Search among crystals that contain nitrogen for a crystal with a given minimum direct gap

Using GPAW with HSE06@PBE, I determine which of 13 crystals that contain nitrogen has a minimum direct gap of 1.273 eV, to within 0.100 eV, by calculating one candidate after another. The geometries had been relaxed with PBEsol before I ran these calculations. I use the known mean atomic mass of each candidate, given in this table:

| candidate | mean atomic mass (u) |
|---|---|
| AlGaB2N4 (Amm2) | 21.79 |
| AlGa6InN8 (Pm) | 42.01 |
| NbN (I4_1md) | 53.46 |
| BaSiN2 (Cmce) | 48.36 |
| Al2GaB3N6 (Cm) | 20.01 |
| GaN (rock salt) | 41.87 |
| LiCNO (R3m) | 12.24 |
| ZnCdC4S4N4 (I-4) | 29.29 |
| NaSi2N3 (Cmc2_1) | 20.20 |
| AlInBN3 (Cm) | 32.44 |
| Al7GaN8 (Pm) | 23.17 |
| ZrSi2N4 (R3m) | 29.06 |
| Hf5SiN8 (R-3m) | 73.76 |

For crystals that contain nitrogen, earlier results show the mean atomic mass and the minimum direct gap mostly moving in opposite directions: a higher mean atomic mass, a smaller minimum direct gap. I choose the candidates with this in mind.

The first candidate is Al7GaN8, which gives 5.201 eV. The last value is too high. I continue with NbN, whose mean atomic mass of 53.46 u is higher, and get 1.246 eV. With this crystal the target is met, and I end the search after two runs.